Here the question is which of 12 crystals that contain calcium reaches a band gap of 3.1 eV within 0.2 eV, answered by calculating one candidate at a time with HSE06 in VASP. All crystal structures were relaxed beforehand with r2SCAN.

The table that follows gives the mean atomic mass of each candidate, known in advance.

```
candidate     structure  mean atomic mass (u)
CaMg2AsN         P4/mmm                  35.5
CaAuSb           P6_3mc                 119.6
Ca2SnO4            Imma                  37.6
Ca2HfTiO6        P4/mmm                  40.3
CaO           rock salt                  28.0
CaMg4PbS6O24        P-3                  25.6
CaSnO3              R-3                  41.4
CaMg2S3O12       P6_3/m                  20.9
Ca2SeS             R-3m                  47.8
Ca3GeS             Pnma                  45.0
Ca6SiSnO2        P4/mmm                  41.9
SrCaTe2            R-3m                  95.7
```

For crystals that contain calcium, earlier results indicate that the band gap is mostly smaller where the mean atomic mass is higher. This relation was used to choose candidates. The search opens with SrCaTe2, whose band gap comes out at 2.4 eV. Since the value is below the target, the next choice is Ca2SeS, whose mean atomic mass is lower at 47.8 u. The result is 3.1 eV. The search thus ends with this crystal, which meets the target within the tolerance.